Of 12 crystals of space group Fm-3m, I want the one whose longitudinal speed of sound is 4.8 km/s, within 0.1 km/s. Calculations with r2SCAN in GPAW 26.7.0 are done for one candidate at a time. The following table shows the volume per atom of the candidates, as obtained in earlier calculations.

| candidate | volume per atom (Å³) |
|---|---|
| Cs2SnI6 | 46.156 |
| Cs2AgAsBr6 | 33.062 |
| Rb2PtCl6 | 27.289 |
| K2PtCl6 | 25.677 |
| Cs2PtCl6 | 30.288 |
| Cs2PtI6 | 43.137 |
| Rb2PbCl6 | 29.985 |
| Cs2NaInCl6 | 29.432 |
| Rb2PtI6 | 41.015 |
| Ta3Fe | 15.981 |
| Cu7W | 12.363 |
| LiPd7 | 14.706 |

Earlier results for crystals of space group Fm-3m show that those with a larger volume per atom mostly have a lower longitudinal speed of sound. This guides the choice of the next candidate. First candidate: Cs2SnI6, with a longitudinal speed of sound of 2.0 km/s. The value falls short, so I move to LiPd7, where the volume per atom is smaller (14.706 Å³). It gives 4.6 km/s. Too low, so I pick Cu7W, whose volume per atom is smaller at 12.363 Å³. Its result is 4.9 km/s. So this is the crystal that fits the target of 4.8 km/s. The search ends after three runs.